Using UPET 0.3.1 with PET-OMAD-S, we search for the thickness of a film with (110) faces at which the mean nearest-neighbour distance of NaC (I4_1/acd) equals 1.904 Å to within 0.001 Å. We are restricted here to a fixed set of settings, namely 4.8, 7.1, 9.5 and 11.9 Å.

We start with 7.1 Å and obtain 1.892 Å.

This is too low, and a single run does not tell us which way to go, so we make a second run at 11.9 Å. It gives 1.904 Å.

Since this falls within the tolerance, the search ends after two runs.